For W3MoS8 (Imm2), we search for the biaxial strain in the (010) plane that gives a mean nearest-neighbour distance of 2.3979 Å within 0.0010 Å. The calculations use PET-MAD-S 1.6+D3(BJ) in UPET 0.3.1. The available settings are -3, -2, -1 and 0 %, and no others.

Our first run uses 0 % and returns 2.4053 Å. So far the result is too high, and stretching a crystal usually moves its atoms apart. The search therefore continues with -1 % and obtains 2.3975 Å. The value falls within the tolerance, and the search concludes here.